**Which pressure gives the wanted lattice parameter c for CoRuSi4 (P4/mmm)**

The lattice parameter c of CoRuSi4 (P4/mmm) should come to 5.825 Å, within 0.004 Å. I searched for the pressure that does this, using PBEsol in VASP. The calculations can only be done at 0, 4, 8, 12 and 16 GPa, so those are the values to pick from.

The starting point was 0 GPa, which gave 5.911 Å. So far the value is too high. Since pressure usually shortens the lattice parameters, the next setting should be 8 GPa. It gives 5.860 Å. A straight line through the two latest results hits the target near 13.5 GPa. The nearest setting is 12 GPa, and there the result was 5.838 Å. A linear estimate from the last two runs puts the target near 14.4 GPa. I used 16 GPa, the closest setting available. The result was 5.816 Å. Neither 12 GPa nor 16 GPa is within the tolerance, though 5.825 Å lies between their results. They are neighbours, so nothing is left to try. The nearer one is 16 GPa, at 5.816 Å. A linear estimate gives about 14.4 GPa.